### Crystals that contain magnesium screened for a target band gap

Using VASP with PBE, the band gap was computed candidate by candidate to find which of 11 crystals that contain magnesium comes to 1.66 eV within 0.10 eV.

For reference, the table below lists the mean nearest-neighbour distance of all candidates, taken from earlier calculations.

| candidate | structure | mean nearest-neighbour distance (Å) |
|---|---|---|
| MgSn3O4 | P4/mmm | 2.22 |
| MgMnTe2 | Pmn2_1 | 2.76 |
| Mg2Ga3InO8 | R-3m | 2.02 |
| MgCuSn | half-Heusler | 2.71 |
| Mg14HfSn | Amm2 | 3.10 |
| CaMg2Bi2 | P-3m1 | 3.03 |
| Cs2Mg3SeN2 | P6/mmm | 2.56 |
| MgZn | WC type | 2.88 |
| Y2MgNiCu | Cmmm | 2.77 |
| Mg5Ge3H | I4/mcm | 2.34 |
| MgGeN2 | Pna2_1 | 1.93 |

The choice of candidates was guided by earlier results for crystals that contain magnesium, in which those with a larger mean nearest-neighbour distance mostly show a smaller band gap.

To begin, MgZn is taken, giving a band gap of 0.00 eV.

Below target. Next is Mg5Ge3H, chosen for its smaller mean nearest-neighbour distance (2.34 Å), with the result 0.00 eV.

Since the value falls short, a candidate with a smaller mean nearest-neighbour distance comes next. That is MgGeN2 (1.93 Å), which gives 2.64 eV.

Next, Mg2Ga3InO8 is chosen, since its mean nearest-neighbour distance of 2.02 Å lies nearest to 2.08 Å, where a straight line through the last two results meets the target. It gives 2.53 eV.

Too high. A crystal with a larger mean nearest-neighbour distance is chosen, MgSn3O4 (2.22 Å), and gives 0.00 eV.

At the end of the search, no candidate matched. The results so far, combined with the rule that guided the selection, narrow the expected mean nearest-neighbour distance to values between 2.02 Å and 2.22 Å. No candidate left untried falls within these bounds. The closest result, 2.53 eV, was obtained for Mg2Ga3InO8 over five runs in total.